## HfSnPb2O6 (I4/m): biaxial strain in the (100) plane required for a target volume per atom

The aim is the biaxial strain in the (100) plane that brings the volume per atom of HfSnPb2O6 (I4/m) to 13.667 Å³, within 0.020 Å³. Calculations with PBEsol in VASP answer this. Calculations are available only at -1.6, -0.8, 0, +0.8 and +1.6 %.

We start at 0 %, which gives 13.543 Å³. +1.6 % is chosen next because the value is too low and stretching a crystal usually gives it more volume. It gives 13.784 Å³. From a straight line through the last two results, the target lies at about +0.82 %. We run at +0.8 %, the nearest setting available, and obtain 13.663 Å³. This lies within tolerance, so the search stops after three runs.

All runs described above are listed below in the order in which they were performed.

```
strain (%)	volume per atom (Å³)
0	13.543
1.6	13.784
0.8	13.663
```